We want the effective hole mass of RbKAu6S4 (Cm) to be 1.503 mₑ, within 0.004 mₑ, and vary the strain along [001] under uniaxial stress to get there. The calculations use PBE in VASP 6.6.1. The available settings are -2.25, -1.5, -0.75 and 0 %. Runs at other values are not possible.

The first run, at -1.5 %, gives 1.520 mₑ. That is higher than wanted, but from one run the direction is unclear. A run at -0.75 % gives 1.505 mₑ. Since this lies within the tolerance, the setting is accepted and the search ends.